### Searching crystals that contain niobium for a target band gap

Which of 11 crystals that contain niobium has a band gap of 5.7 eV, within 0.1 eV? We calculate the band gap for one candidate at a time, with PBE0 in the unnamed code. These calculations start from structures that were already relaxed with PBEsol. Here are the candidates with their mean atomic mass, which is already known.

```
candidate	mean atomic mass (u)
Nb4Ag2O11 (C2/m)	45
Ta2NbVO10 (Pmm2)	48
NaNbO3 (R3c)	33
NaLiNb2O6 (R3)	31
Ta2NbPO10 (Pmm2)	46
LiNbO3 (R3c)	30
Sr3Nb2O8 (R-3m)	44
Ta2NbSbO10 (Pmm2)	53
Li2Nb4O11 (C2/m)	33
Li2TaNbO6 (R-3)	38
Nb2AsP (Pc)	73
```

The choice follows a trend seen in earlier results for crystals that contain niobium. In these crystals, the band gap mostly falls as the mean atomic mass rises. A higher mean atomic mass usually means a smaller band gap.

1. We start with Nb2AsP. The result is 0.0 eV.
2. That falls short. Next is NaNbO3, whose mean atomic mass is lower at 33 u. The calculation yields 4.8 eV.
3. The result is below the target. We turn to a crystal with a lower mean atomic mass: LiNbO3, at 30 u. Its result is 5.7 eV.

That matches the target of 5.7 eV. The search ends here, after three runs.